## Locating a prescribed Debye temperature within crystals of space group I4/mmm that contain nitrogen

We seek, among 10 crystals of space group I4/mmm that contain nitrogen, a crystal whose Debye temperature is 625.7 K, to within 10.0 K. Candidates are calculated one after another with SevenNet-l3i5 in SevenNet.

For each candidate, the mean atomic mass is known in advance, as listed below.

| candidate | mean atomic mass (u) |
|---|---|
| Ti5In2CoN2 | 55.59 |
| TiIn2Co5N2 | 60.02 |
| YSc2InN4 | 43.71 |
| Zr2TiN2O | 45.72 |
| Sc2InN3 | 41.13 |
| Sc4AlN5 | 27.68 |
| YSc2GaN4 | 38.07 |
| YSc2AlN4 | 32.73 |
| Ti2N2O | 27.95 |
| YSc2N3 | 36.81 |

Among crystals of space group I4/mmm that contain nitrogen, a higher mean atomic mass has in earlier results mostly gone together with a lower Debye temperature. The search draws on this tendency. The search starts with YSc2InN4. The result is 591.8 K. The value lies below the target. A lower mean atomic mass is called for, and Sc2InN3, at 41.13 u, gives 630.3 K. The result falls within the tolerance around the target. This crystal is therefore the one looked for, found after two runs.